Determination of the strain along [111] under uniaxial stress at which Co3InN (Pm-3m) attains a prescribed mean nearest-neighbour distance

At which strain along [111] under uniaxial stress does the mean nearest-neighbour distance of Co3InN (Pm-3m) come to 2.0867 Å, within 0.0002 Å? Calculations with PBE, carried out in SIESTA 5.4.2, are used to answer this. A run may be performed at each of the settings -2, -1, 0, +1 and +2 %, but at no other setting.

The initial calculation at 0 % yields 2.0861 Å. With the value too low, the choice of the next setting follows from physics: stretching a crystal usually moves its atoms apart. The run at +2 % gives 2.0874 Å. A straight line through the last two runs reaches the target at about +0.9 %. The nearest available setting is +1 %, which gives 2.0867 Å. This is within the tolerance, and the search ends here.